Search among crystals of space group Pnnm for a target mean nearest-neighbour distance

The aim is to identify which of 11 crystals of space group Pnnm has a mean nearest-neighbour distance of 1.74 Å within 0.03 Å. Candidates are calculated one after another with PBEsol in VASP. The following table gives the known mean atomic mass of every candidate.

| candidate | mean atomic mass (u) |
|---|---|
| SiC | 20.0 |
| CoAs2 | 69.6 |
| RhS2 | 55.7 |
| Pt2Si | 139.4 |
| InTe | 121.2 |
| FeHSe2 | 53.7 |
| SiGe | 50.4 |
| RhTe2 | 119.4 |
| LiPtGe2 | 86.8 |
| Pd2Si | 80.3 |
| MnO2 | 29.0 |

For crystals of space group Pnnm, it is known from earlier results that a higher mean atomic mass is mostly accompanied by a larger mean nearest-neighbour distance. This trend is used to select the next candidate.

A first calculation is made for RhTe2, yielding 2.64 Å. This result is above the target, so a crystal with a lower mean atomic mass is taken next: SiC, whose mean atomic mass is 20.0 u. It gives 1.74 Å. This is within the tolerance around the target of 1.74 Å, so this crystal is the one sought. The search is ended after two runs.